The aim is to find the biaxial strain in the (001) plane that brings the in-plane stress of Nb (bcc) to −1.941 GPa with a tolerance of 0.300 GPa. Calculations are carried out at the r2SCAN+SOC level in the unnamed plane-wave code. The search is restricted to the discrete settings -1.5, -0.75, +0.75 and +1.5 %.

A first run is performed at −1.5 % and gives −3.697 GPa. The present value is too low. Because more stretching needs more tensile stress, the appropriate next setting is −0.75 %, and this yields −1.749 GPa. Agreement with −1.941 GPa is thus achieved within the tolerance, concluding the search after two runs.